The biaxial strain in the (0001) plane is sought at which MoTe2 (P6_3/mmc) has a minimum direct gap of 1.07 eV (tolerance 0.01 eV). Runs are done with LDA in GPAW. The geometries were taken from a previous relaxation with rev-vdW-DF2. Runs can only be made at the following settings: -1.5, -0.75, 0, +0.75 and +1.5 %.

The first run, at +0.75 %, gives 0.96 eV. Below target. A run at −0.75 % is added to determine the direction and returns 1.07 eV. This is within tolerance of the target, and the search ends.